A basal-plane phonon-limited resistivity at 300 K of 21 μΩ cm, to within 1 μΩ cm, is sought among 14 crystals of four elements. One candidate at a time is calculated with PBEsol in the unnamed plane-wave code.

In the following table, the Fermi velocity known from earlier calculations is shown for each candidate.

| candidate | structure | mean Fermi velocity (×10⁵ m/s) |
|---|---|---|
| ZrTaCN | R3m | 7.640 |
| NbMoSiC | P3m1 | 2.748 |
| HfNbCN | P4/mmm | 8.012 |
| NbAlCuAg | P4mm | 6.443 |
| TaAlCoCu | P4mm | 3.647 |
| HfMoCO | P3m1 | 2.402 |
| HfMoPC | P3m1 | 3.198 |
| TiTaAlW | P4mm | 2.859 |
| ZrTiCN | R3m | 6.667 |
| AlCuIrRu | P3m1 | 3.761 |
| TaAlCoRh | P4mm | 4.256 |
| ZrHfSiB | P4/mmm | 6.765 |
| ZrHfSiGe | P4/mmm | 4.070 |
| NbVBC | P3m1 | 5.319 |

For crystals of four elements, a lower basal-plane phonon-limited resistivity at 300 K has mostly been found together with a higher Fermi velocity in earlier results, and candidates are chosen on this basis.

A first calculation is made for ZrTiCN, giving 15 μΩ cm.

Since the result is too low, a lower Fermi velocity is required. The candidate NbAlCuAg (6.443 ×10⁵ m/s) gives 9 μΩ cm.

The result for NbAlCuAg moved away from the target, contrary to the rule of thumb, so the Fermi velocity is evidently not the only factor. The search is continued. As the value lies below the target, NbVBC is selected, having a lower Fermi velocity of 5.319 ×10⁵ m/s. It gives 14 μΩ cm.

By a straight line through the last two points, the target lies near a Fermi velocity of 3.745 ×10⁵ m/s. AlCuIrRu, with 3.761 ×10⁵ m/s, comes closest and gives 26 μΩ cm.

A straight line through the last two results puts the target at a Fermi velocity of about 4.410 ×10⁵ m/s. Of the remaining candidates, TaAlCoRh comes nearest (4.256 ×10⁵ m/s) and gives 21 μΩ cm.

The target, 21 μΩ cm, is met by this crystal, which is therefore the one sought.